The elastic constant C44 of crystals that contain oxygen: locating a match

Which of 12 crystals that contain oxygen has an elastic constant C44 of 78.5 GPa, within 3.0 GPa? We calculate the elastic constant C44 one candidate at a time with PBE in the unnamed code.

We start from the formation energy of the candidates, which earlier calculations provide and the following table shows.

| candidate | structure | formation energy (eV/atom) |
|---|---|---|
| VO2 | rutile | -2.3442 |
| KLaZr2O6 | P4/mmm | -3.1778 |
| TiIn2MoO6 | P4/mmm | -1.7664 |
| Sr2MgReO6 | Fm-3m | -2.4648 |
| SiO2 | P4_2/mnm | -2.5878 |
| YGaIn2O6 | P-6m2 | -1.9928 |
| ZnIn2SiO6 | P-6m2 | -1.6258 |
| MgGeSn2O6 | R3 | -1.6289 |
| Ag2O | CdI2 type | 0.0363 |
| Ga2O3 | R-3c | -1.7936 |
| Sc3InO6 | R-3 | -2.9980 |
| LaSc2AlO6 | R3 | -3.2525 |

Earlier results on crystals that contain oxygen guide the search. In that group, crystals whose formation energy is higher mostly have a lower elastic constant C44.

A first calculation for TiIn2MoO6 yields 63.6 GPa.

That is too low, so we take a crystal with a lower formation energy: YGaIn2O6, with -1.9928 eV/atom. It gives 54.6 GPa.

YGaIn2O6 goes against the rule of thumb and moves away from the target. The formation energy alone does not decide, and we go on. Since the value is too low, we choose Sr2MgReO6, with a lower formation energy of -2.4648 eV/atom, and obtain 78.3 GPa.

That matches the target 78.5 GPa within the tolerance, and the search stops at this crystal after three runs.